# Looking for the pressure that gives TiB2 (P6/mmm) the wanted volume per atom

At which pressure does the volume per atom of TiB2 (P6/mmm) come to 8.421 Å³, give or take 0.008 Å³? We answer this with PET-OMat-S runs in UPET 0.3.1. The available settings are limited to 0, 1.5, 3 and 4.5 GPa, and the answer must be sought among these.

Run 1 at 0 GPa gives 8.570 Å³. 1.5 GPa is the next setting to try, since the current value is too high and pressure lowers the volume per atom. It comes out at 8.518 Å³. Going by a linear estimate, about 4.3 GPa. The nearest setting is 4.5 GPa, giving 8.417 Å³. That is within the tolerance, so the search stops here after three runs.